## Searching crystals of four elements for a target band gap

The task is to find, among 13 crystals of four elements, a crystal with a band gap of 1.384 eV, within 0.100 eV. Each candidate is calculated in turn with TPSS in Quantum ESPRESSO 7.5. Structural relaxation was done in a separate step with PBEsol, ahead of these calculations.

The candidates and their mean atomic mass, which is known in advance, are as follows.

```
candidate          mean atomic mass (u)
TaV2PO10 (P4)                     33.84
MgZnCdO3 (P3m1)                   41.68
Ti4CdP4S (I4/mmm)                 45.98
KTiCuN2 (P-4m2)                   35.70
Li6HS2Cl (C2)                     14.22
Ni2PtIrSi4 (Pm)                   77.13
KLaTi2O6 (Amm2)                   36.97
ZrTi2PdSi4 (Pm)                   50.71
NaLiCrO4 (Cmcm)                   20.85
Sr2ZrTiO6 (P4/m)                  41.03
Al4NiCuIr2 (Cmmm)                 76.83
LaYAl2O6 (P4/mmm)                 37.78
Ag6HS2Cl (C2)                     74.78
```

Earlier results give us a hint for crystals of four elements. Those whose mean atomic mass is higher mostly have a band gap that is smaller, so we pick candidates with that in mind.

First up is Ag6HS2Cl. Its band gap is 1.071 eV.

Since the result is below the target, we pick a crystal with a lower mean atomic mass, namely ZrTi2PdSi4 (50.71 u). It gives 0.000 eV.

The rule of thumb does not hold for ZrTi2PdSi4, whose result moved away from the target. Other factors besides the mean atomic mass matter, so we carry on. We need to go up, so we try a lower mean atomic mass: TaV2PO10 at 33.84 u, which gives 1.431 eV.

This crystal is the one we were looking for, and the search stops here.